Searching crystals of space group F-43m for a wanted degree of spin polarisation near the Fermi level

To find a degree of spin polarisation near the Fermi level of 16 % within 4 % among 11 crystals of space group F-43m, we calculated the candidates one at a time with PBEsol in the unnamed code. The table below lists the mean nearest-neighbour distance of each candidate, as found in earlier calculations.

| candidate | mean nearest-neighbour distance (Å) |
|---|---|
| MnCoRhGe | 2.532 |
| MnCoIrGe | 2.546 |
| AlCoAgPt | 2.626 |
| CuAgRhRu | 2.621 |
| MnAlFeCo | 2.430 |
| CoCuAgMo | 2.581 |
| Fe2CoSi | 2.396 |
| Mn2IrGe | 2.535 |
| GdInPt4 | 2.819 |
| TiNiCuW | 2.590 |
| MnAlFePt | 2.545 |

Since earlier results for crystals of space group F-43m show a larger mean nearest-neighbour distance mostly going with a lower degree of spin polarisation near the Fermi level, the search follows that pattern when choosing candidates. We start with Mn2IrGe, which gives 98 %. Too high. We move to a larger mean nearest-neighbour distance and try AlCoAgPt (2.626 Å), which gives 45 %. Since that is too high, we pick GdInPt4, whose mean nearest-neighbour distance is larger at 2.819 Å. Its result is 1 %. No match this time. For the target (16 %), the results and the selection rule point to a mean nearest-neighbour distance somewhere between 2.626 Å and 2.819 Å, and none of the candidates left to try lies there. Closest so far: GdInPt4, with 1 %.